Among 10 crystals of space group R3 that contain oxygen, which has a minimum direct gap of 4.8 eV? We accept a deviation of 0.1 eV. The minimum direct gap comes from LDA calculations in GPAW 26.7.0, one candidate at a time. All crystal structures had been relaxed with PBEsol before these calculations. The table gives the known mean atomic mass of each candidate.

| candidate | mean atomic mass (u) |
|---|---|
| MgZnGe2O6 | 33 |
| Li2NbBiO6 | 41 |
| CsHgAs3O6 | 59 |
| In2GeSnO6 | 52 |
| YAl3O6 | 27 |
| ScAlBi2O6 | 59 |
| LiTaNbAgO6 | 48 |
| Ga3InO6 | 42 |
| CsCdN3O6 | 35 |
| NaLiNb2O6 | 31 |

Earlier results for crystals of space group R3 that contain oxygen link the two properties: a higher mean atomic mass usually means a smaller minimum direct gap. We use this to choose.

MgZnGe2O6 is tried first. Its minimum direct gap is 3.1 eV.

This lies below the target. We move to a lower mean atomic mass and pick YAl3O6 (27 u). It gives 5.0 eV.

A straight line through the last two results puts the target at a mean atomic mass of about 28 u. The closest remaining candidate is NaLiNb2O6, at 31 u. It gives 3.1 eV.

After three runs, no crystal reached the target of 4.8 eV. The results and the search rule point to a mean atomic mass between 27 u and 31 u. None of the untried candidates falls there. The closest was YAl3O6, with 5.0 eV.